**Screening crystals of space group I4mm by mean nearest-neighbour distance**

We have 11 crystals of space group I4mm and want one whose mean nearest-neighbour distance is 2.8570 Å, give or take 0.0100 Å. We calculate the mean nearest-neighbour distance for one candidate after another with MACE-MPA-0 in MACE.

The table gives the mean atomic mass of each candidate, which we know from the start:

| candidate | mean atomic mass (u) |
|---|---|
| MnAlRe | 89.38 |
| HfSnPb3O7 | 85.90 |
| MgPb4Se4S | 120.10 |
| AlFeMo | 59.59 |
| CuGe4Te2Se3 | 84.62 |
| CoNiRu | 72.90 |
| CoNiPd | 74.68 |
| PbSbBrO2 | 88.17 |
| EuGaRu2As | 99.75 |
| ScIrSi3 | 64.29 |
| Sr4Pd8BiSbAs4P2 | 94.71 |

For crystals of space group I4mm, earlier results tell us something useful: when the mean atomic mass is higher, the mean nearest-neighbour distance is mostly larger too. So we let the mean atomic mass steer the search. We start with CuGe4Te2Se3, and its mean nearest-neighbour distance comes out at 2.6502 Å. Too low. We move to a higher mean atomic mass and take EuGaRu2As, whose mean atomic mass is 99.75 u. It gives 2.6096 Å. That goes against the rule of thumb: EuGaRu2As takes us away from the target. Clearly mean atomic mass isn't the whole story, so we continue. Since we're below the target, we try MgPb4Se4S, with its higher mean atomic mass of 120.10 u. It gives 2.8637 Å. Here we find it: this is the crystal we are after.